The question here is at which biaxial strain in the (11-20) plane the band gap of InTlB2O6 (R-3) reaches 3.29 eV, within 0.01 eV. We answer it with HSE06@PBE calculations in GPAW 26.7.0. The geometries used here come from an earlier relaxation with r2SCAN. Runs can be done at -3, -2, -1 and 0 %, but not at any setting in between or beyond.

Our starting point is 0 %, which gives 3.19 eV. Starting at one end of the range gave a value below what we want. From here the search can only go one way, so we try −2 %. The result is 3.28 eV. That falls close enough to 3.29 eV, and the search is done.